## Estimated Vickers hardness of crystals that contain tin: search for a target value

Calculations with PBEsol in the unnamed code determine the estimated Vickers hardness of 10 crystals that contain tin, one at a time, until one comes to 6.7 GPa, within 0.2 GPa. The table lists the bulk modulus of each candidate from earlier calculations.

```
candidate  structure  bulk modulus (GPa)
Si14GeSn       P-42m               87.38
GeSn2N4        I-42d              106.10
Ge3Sn           Fmm2               53.69
Si2SnN4           Pm              145.49
SiSn2N4       P2_1/m              152.30
SiSn4           R-3m               47.21
SiGe2Sn         Pmm2               63.43
Ge2SnN4           Pm              117.20
Si2GeSn         P31m               70.57
Si2Ge2SnC       P3m1               89.63
```

For crystals that contain tin, earlier results link the bulk modulus to the estimated Vickers hardness: where the bulk modulus is higher, the estimated Vickers hardness is mostly higher. The choice of candidates follows this.

For Si14GeSn, the first candidate, the estimated Vickers hardness comes out as 8.5 GPa. The target lies below this value, so Ge3Sn, at a lower bulk modulus of 53.69 GPa, is calculated next: 4.1 GPa. A straight line through the last two results puts the target at a bulk modulus of about 73.60 GPa. Si2GeSn comes nearest among those left, at 70.57 GPa, and gives 6.8 GPa. This crystal meets the target of 6.7 GPa, so the search stops here.